Picking one of the crystals that contain nickel to match a density

The aim is to find, among 9 crystals that contain nickel, one with a density of 7.94 g/cm³ (tolerance 0.10 g/cm³). Each candidate is calculated in turn with BLYP in VASP. Known beforehand for each candidate is its mean atomic mass:

| candidate | mean atomic mass (u) |
|---|---|
| NiTe (NiAs type) | 93.1 |
| AlNi (CsCl type) | 42.8 |
| NiO (rock salt) | 37.3 |
| NiSi2 (fluorite) | 38.3 |
| AlNi3 (Cu3Au type) | 50.8 |
| NiSb (NiAs type) | 90.2 |
| Ni3Si (Cu3Au type) | 51.0 |
| CaNi2 (cubic Laves) | 52.5 |
| RbNiCl3 (P6_3/mmc) | 50.1 |

The choice is guided by earlier results for crystals that contain nickel, where a higher mean atomic mass mostly came with a higher density.

The first run, for CaNi2, gives 5.36 g/cm³. Too low. Moving to a higher mean atomic mass, I ran NiSb (mean atomic mass 90.2 u) and got 7.89 g/cm³. That is close enough to 7.94 g/cm³ to be within the tolerance, so this crystal is the one sought.